Here we search for the pressure that gives LaNi2Sn2 (I4/mmm) a lattice parameter a of 4.394 Å, to within 0.004 Å. The calculations are done with LDA, using VASP. It helps to know from the start that runs are possible only at 0, 2, 4 and 8 GPa and at no setting in between.

As a starting point we choose 8 GPa, and the calculation gives 4.308 Å.

The value so far is too low. We know that pressure usually shortens the lattice parameters, so the next setting should lie on the side this points to. We try 4 GPa, which gives 4.348 Å.

If we draw a straight line through the last two results, it meets the target at roughly −0.6 GPa. We take the closest available setting, 0 GPa, and get 4.396 Å.

That result lies within the tolerance, and we can stop here. The search took three runs.